Which of 14 crystals that contain sulfur has a minimum direct gap of 1.08 eV, within 0.10 eV? Candidates are calculated one at a time, using HSE06 in VASP 6.6.1. The geometries are r2SCAN-relaxed.

Each candidate's mean atomic mass is listed below. No calculation is needed for it.

| candidate | structure | mean atomic mass (u) |
|---|---|---|
| YVS4 | I4_1/amd | 44.68 |
| LuScB2S6 | R-3 | 43.39 |
| TiPt2SnS8 | C2/m | 67.77 |
| Hg3SeS2 | Cm | 124.14 |
| Cd5HgTe3S3 | P3m1 | 103.47 |
| ZnHgSeS | Pmm2 | 94.25 |
| GaInTeS2 | Imm2 | 75.25 |
| Pb10SeS9 | C2/m | 121.98 |
| Ba5Se4S | Immm | 103.46 |
| ScCuS2 | I-42d | 43.16 |
| LiTa2AgS6 | R3 | 66.91 |
| LaAlS3 | cubic perovskite | 52.41 |
| CdHg2SeS2 | Cmc2_1 | 109.45 |
| MgGeSnS3 | P3m1 | 51.97 |

Earlier results cover crystals that contain sulfur. In these, the minimum direct gap is mostly smaller where the mean atomic mass is higher. The search uses this as a guide.

Candidate one is Hg3SeS2. Result: 0.17 eV.

That is too low. The next candidate has a lower mean atomic mass: ZnHgSeS, at 94.25 u. It gives 1.08 eV.

The result matches 1.08 eV. This crystal is the answer.